Selecting among films that contain aluminium by work function

Calculations with PBE in GPAW determine the work function of 12 films that contain aluminium, one at a time, until one comes to 4.45 eV, within 0.03 eV. Earlier calculations give the mean nearest-neighbour distance for every candidate, as listed below.

```
candidate,crystal structure,film,mean nearest-neighbour distance (Å)
Ta6Al2Ga7(100),–,"10 Å, Al at the surface",2.718
AlIn2As3(001),–,"8 Å, In at the surface",2.652
Al3NiPt(11-20),P3m1,6.2 Å,2.472
GaAlAs2(110),P4/mmm,8.0 Å,2.625
Al2Cu(101),I4/mcm,5.7 Å,2.494
AlPt(001),P2_13,9.8 Å,2.565
ZrAl3(100),I4/mmm,4.0 Å,2.723
Al3Co2Ag2(010),Cm,7.1 Å,2.454
ZrAl(11-20),WC type,6.1 Å,2.842
AlAu(010),P2_1/m,7.0 Å,2.551
TiAl4Cu(010),Amm2,7.9 Å,2.631
Al2Ru(110),I4/mmm,4.5 Å,2.585
```

Among films that contain aluminium, a larger mean nearest-neighbour distance has mostly gone with a smaller work function in earlier results. The search uses this to pick the next candidate.

First, Al3NiPt(11-20) is calculated: 4.61 eV. The result exceeds the target. Al2Cu(101), whose mean nearest-neighbour distance is larger at 2.494 Å, follows and gives 4.43 eV. This is the crystal sought. The search took two runs.